Which pressure brings LiCl (wurtzite) to the wanted minimum direct gap?

We calculate the minimum direct gap of LiCl (wurtzite) with PBE+D3(BJ) in PySCF at several values of the pressure, and stop when it reaches 5.975 eV within 0.020 eV. These calculations start from structures that we relax beforehand with PBE. We restrict the search to 0, 1, 2, 3 and 4 GPa, since the setup allows runs at these settings only.

We begin with a run at 0 GPa, which gives 5.838 eV.

At the outermost setting the first run gives a value that is too low. The remaining candidates all lie on one side, and the next run, with 1 GPa, gives 5.965 eV.

The value is close enough to 5.975 eV, so no further runs follow.